Which of the crystals of space group P-4m2 has the wanted volume per atom

Which of 10 crystals of space group P-4m2 has a volume per atom of 32.2 Å³, within 0.8 Å³? We calculated the volume per atom one candidate at a time with PET-OMat-S in UPET 0.3.1. We already had the mean atomic mass of each candidate, listed here.

```
candidate,mean atomic mass (u)
HfPbO4,75
Ge2SnPb,118
Ca2ScMnBi4,127
SiSn3,96
SiGe2C,46
Ta2GeSnO8,57
FeNi3PdPt3,115
PtSnS4,74
TiV3W8,139
HgCdTe2,142
```

Among crystals of space group P-4m2, a higher mean atomic mass has mostly gone with a larger volume per atom in earlier results, and this guides which candidate to try.

The search began with SiGe2C, with a result of 16.8 Å³. This is too low, so we turned to a crystal with a higher mean atomic mass: SiSn3, whose mean atomic mass is 96 u, gives 32.2 Å³. This lies within the tolerance around the target of 32.2 Å³, so this crystal is the one sought, found after two runs.